Among 10 crystals that contain aluminium, we look for one whose effective hole mass equals 1.63 mₑ within 0.07 mₑ. VASP calculates the effective hole mass at the mBJ level for one candidate at a time. The crystal structures come from an earlier relaxation with PBE.

We already know the band gap of each candidate from earlier calculations, listed here.

<table>
<tr><th>candidate</th><th>structure</th><th>band gap (eV)</th></tr>
<tr><td>ScAlO3</td><td>R3c</td><td>5.844</td></tr>
<tr><td>Sc2AlGaN4</td><td>Pmm2</td><td>2.328</td></tr>
<tr><td>Al3InO6</td><td>R3</td><td>5.286</td></tr>
<tr><td>AlGaIn2O6</td><td>R3</td><td>3.808</td></tr>
<tr><td>Sc3AlGa4S12</td><td>R3</td><td>2.164</td></tr>
<tr><td>AlGa2P2N</td><td>P3m1</td><td>0.681</td></tr>
<tr><td>YAl2InN4</td><td>Pm</td><td>2.235</td></tr>
<tr><td>InAlN2</td><td>R3m</td><td>1.340</td></tr>
<tr><td>AlAs</td><td>zinc blende</td><td>2.227</td></tr>
<tr><td>AlAuS2</td><td>P6_3/mmc</td><td>2.501</td></tr>
</table>

The choice draws on earlier results for crystals that contain aluminium: where the band gap is larger, the effective hole mass is mostly larger as well. The search begins with AlAs. Its effective hole mass comes out at 0.30 mₑ. That is too low, so the next candidate has a larger band gap: Al3InO6, at 5.286 eV. It gives 2.40 mₑ. The straight line through the two latest results hits the target near a band gap of 4.164 eV. AlGaIn2O6, at 3.808 eV, is the nearest remaining choice and returns 2.17 mₑ. The result exceeds the target. We move to a smaller band gap and take AlAuS2 (2.501 eV), which yields 1.68 mₑ. This crystal meets the target of 1.63 mₑ, so the search ends after four runs.